# Finding a crystal with a given band gap among crystals that contain tin

The question is which of 10 crystals that contain tin has a band gap of 2.334 eV, within 0.100 eV. It is answered by calculating the band gap of the candidates one by one, with AM05 in VASP. The structures were not relaxed in these calculations. They had already been relaxed with PBEsol. The following table lists the mean atomic mass of each candidate, which is already known.

```json
[
  {"candidate": "ZrSnPb2O6 (P4/mmm)", "mean atomic mass (u)": 72},
  {"candidate": "GeSnTeSe (R3m)", "mean atomic mass (u)": 99},
  {"candidate": "SrSnSb (R3)", "mean atomic mass (u)": 109},
  {"candidate": "HfSnO4 (I4_1/a)", "mean atomic mass (u)": 60},
  {"candidate": "GeSn2Te4 (C2/m)", "mean atomic mass (u)": 117},
  {"candidate": "HgSnPb2S4 (P2/m)", "mean atomic mass (u)": 108},
  {"candidate": "Sn2Pb2TeSeS2 (Pm)", "mean atomic mass (u)": 115},
  {"candidate": "Co3Ag3Sn2 (P4mm)", "mean atomic mass (u)": 92},
  {"candidate": "HfZnCdSnO6 (R3)", "mean atomic mass (u)": 57},
  {"candidate": "Sr2ZrSnO6 (P4/mmm)", "mean atomic mass (u)": 48}
]
```

In earlier results for crystals that contain tin, crystals with a higher mean atomic mass mostly showed a smaller band gap. Candidates are therefore picked with this trend in mind.

The first candidate is Sn2Pb2TeSeS2, for which a band gap of 0.000 eV is obtained. A lower mean atomic mass should bring the value up, so ZrSnPb2O6 is chosen, with 72 u. Its result is 2.357 eV. Since the result is close enough to the target, 2.334 eV, this crystal is taken as the answer.